Among 12 crystals that contain sulfur, I searched for one with a band gap of 0.300 eV, to within 0.050 eV, calculating candidates one by one with LDA (VWN) in FLEUR. I used structures relaxed with PBEsol as input for these calculations.

The candidates and their mean atomic masses, which are already known:

| candidate | structure | mean atomic mass (u) |
|---|---|---|
| Zn3Se2S | P3m1 | 64.36 |
| HgPbTeS | P4/mmm | 141.86 |
| SrPb3S4 | Pm-3m | 104.68 |
| CdSnTeS | P3m1 | 97.69 |
| Sn3Se2S | P-3m1 | 91.02 |
| Cd4TeSe2S | P3m1 | 95.91 |
| Mg3SO2 | P-3m1 | 22.83 |
| Zn2SO | P-4m2 | 44.70 |
| NaSbS2 | R-3m | 52.22 |
| CdSnS2 | P3m1 | 73.81 |
| NaLaS2 | R-3m | 56.51 |
| Sr3PbS4 | Pm-3m | 74.79 |

I rely on a trend seen in earlier results for crystals that contain sulfur: those with a higher mean atomic mass mostly have a smaller band gap.

1. I start with NaSbS2, which gives 0.865 eV.
2. To bring the value down I go to a higher mean atomic mass: Sr3PbS4 at 74.79 u gives 1.337 eV.
3. The rule of thumb fails for Sr3PbS4: the result moved away from the target. Clearly the mean atomic mass is not all that matters. I keep searching. To bring the value down I go to a higher mean atomic mass: SrPb3S4 at 104.68 u gives 0.293 eV.

So this is the one, found after three runs.